**A search among crystals that contain aluminium for a prescribed mean nearest-neighbour distance**

The task is to identify which of 13 crystals that contain aluminium has a mean nearest-neighbour distance of 2.6913 Å, within 0.0400 Å. The mean nearest-neighbour distance is calculated with PBE in VASP, one candidate at a time. The mean atomic mass of each candidate is already known and is listed below.

```
candidate,structure,mean atomic mass (u)
ScAlIn2N4,I-42m,45
Al3Ru2W3,Pmm2,104
AlInCu2O4,P-3m1,42
AlGaBiP,Pmm2,84
LuAl7Au3,R-3c,87
BaAlCdSi2,P3m1,67
La12AlGaAs2,I4/mmm,120
YScAl2N4,R-3m,30
AlIn2P3,P-3m1,58
Al4SbAs2P,R3m,51
CaAlSi,P-6m2,32
AlAg5,P2/m,94
NbAlTe2,P-3m1,94
```

In earlier results for crystals that contain aluminium, the crystals with a higher mean atomic mass mostly also have a larger mean nearest-neighbour distance. The search makes use of this. For La12AlGaAs2, the first candidate, the mean nearest-neighbour distance comes out as 3.4484 Å. The value is above the target. A lower mean atomic mass is therefore sought, and BaAlCdSi2 (67 u) is calculated next, giving 2.7736 Å. A straight line through the last two results puts the target at a mean atomic mass of about 61 u. Of the remaining candidates, AlIn2P3 comes closest, at 58 u, and gives 2.6544 Å. The search among the crystals is therefore complete, with this crystal meeting the target of 2.6913 Å.